I want to find which of 15 crystals that contain arsenic has an estimated Vickers hardness of 8.55 GPa, within 0.20 GPa. I calculate the estimated Vickers hardness for one candidate at a time with PBE+D3(BJ) in CP2K. Earlier calculations give the following bulk moduli for the candidates:

| candidate | structure | bulk modulus (GPa) |
|---|---|---|
| BAs | zinc blende | 135.69 |
| AlBSbAs | R3m | 79.53 |
| Ga4As3P | P-43m | 70.73 |
| Ga2In2Sb3As | R3m | 47.04 |
| AlAs | wurtzite | 72.28 |
| Al4Sb3As | P-43m | 57.28 |
| In3As2N | I-4m2 | 68.24 |
| Al3As2P | I-4m2 | 77.15 |
| InBAs2 | P-4m2 | 76.19 |
| AlBAs2 | P-4m2 | 91.35 |
| In3AsP2 | P3m1 | 60.84 |
| InBSbAs | R3m | 69.42 |
| AlInAsP | Pmm2 | 69.14 |
| AlIn2As3 | P3m1 | 58.79 |
| In4AsP3 | P-43m | 62.39 |

From what I have seen before for crystals that contain arsenic, the bulk modulus and the estimated Vickers hardness tend to rise together. I pick candidates on that basis.

First run: Ga2In2Sb3As, with an estimated Vickers hardness of 3.35 GPa. Too low. I moved to AlAs, whose bulk modulus is higher (72.28 GPa), and got 6.00 GPa. The last two results point, along a straight line, to a bulk modulus near 96.57 GPa. I ran AlBAs2, whose bulk modulus is 91.35 GPa, and got 9.65 GPa. Linear estimate: bulk modulus about 85.60 GPa. Nearest remaining: AlBSbAs, 79.53 GPa. Result: 8.43 GPa. This is within tolerance, so the search ends here after four runs.